Among 14 crystals that contain strontium, we look for one with a formation energy of -1.902 eV/atom within 0.100 eV/atom, calculating the formation energy with PBEsol in VASP 6.6.1 for one candidate at a time.

The table below collects the volume per atom of every candidate from earlier calculations.

```
candidate              volume per atom (Å³)
Sr2NbBiO6 (I4/m)                       14.6
BaSrNCl (R3m)                          24.7
BaSrZrHfO6 (F-43m)                     14.2
BaSrZrO4 (Cmcm)                        15.9
NaSrAs (half-Heusler)                  30.4
SrLa2FeO6 (R-3)                        13.6
SrZrO3 (P4mm)                          14.2
SrAl4 (I4/mmm)                         21.8
SrNiWAs2 (I-4m2)                       19.6
Sr2ZnP2 (I4/mmm)                       28.7
SrRuO3 (Cmcm)                          11.9
Sr2Ag2SiGe (Pmm2)                      23.5
Sr4SnPbO8 (C2/m)                       15.4
SrCaPI (P4/mmm)                        30.0
```

The choice follows a trend from earlier results for crystals that contain strontium: where the volume per atom is larger, the formation energy is mostly higher as well.

1. The first candidate is Sr2ZnP2, and its formation energy comes out as -0.837 eV/atom.
2. We continue with SrAl4, whose volume per atom is smaller at 21.8 Å³, because the last result is too high. This yields -0.219 eV/atom.
3. For SrAl4, the result departs from the target despite the rule of thumb. The volume per atom alone does not determine the outcome. Since the result is too high, the next candidate has a smaller volume per atom. We choose SrRuO3 (11.9 Å³) and obtain -1.878 eV/atom.

With this value within the tolerance, the search has found its crystal after three runs.